Among 9 films that contain scandium, a crystal with a density of states near the Fermi level of 1.74 states/eV per atom, within 0.03 states/eV per atom, was sought. Candidates were calculated one after another with PBEsol in GPAW. Earlier calculations had provided the mean nearest-neighbour distance for every candidate. These values are given in the following table.

```
candidate,crystal structure,film,mean nearest-neighbour distance (Å)
ScHf2C3(10-10),P-3m1,5.7 Å,2.115
Sc3Pb(100),I4/mmm,6.5 Å,3.078
ScIr3(111),–,"9 Å, Sc at the surface",2.710
ScVB2(100),Pmn2_1,9.2 Å,2.006
Sc3In2S5(110),–,"9 Å, In at the surface",2.569
ScTe(10-10),NiAs type,3.5 Å,2.881
LiSc2Pt(110),Heusler,6.9 Å,2.771
ScAuGe(11-20),P6_3mc,4.3 Å,2.679
ScVSiGe(010),Pmc2_1,10.1 Å,2.510
```

Previous results for films that contain scandium indicated that the mean nearest-neighbour distance and the density of states near the Fermi level mostly rose together, with a larger mean nearest-neighbour distance usually meaning a higher density of states near the Fermi level. This informed the selection.

The search began with ScHf2C3(10-10), which gave 0.77 states/eV per atom. This was too low, so a crystal with a larger mean nearest-neighbour distance was tried next: LiSc2Pt(110), with a mean nearest-neighbour distance of 2.771 Å. It gave 1.20 states/eV per atom. As the result lay below the target, Sc3Pb(100) was taken next for its larger mean nearest-neighbour distance of 3.078 Å, and it gave 1.75 states/eV per atom. The search therefore ended with this crystal, which came within the tolerance of the target.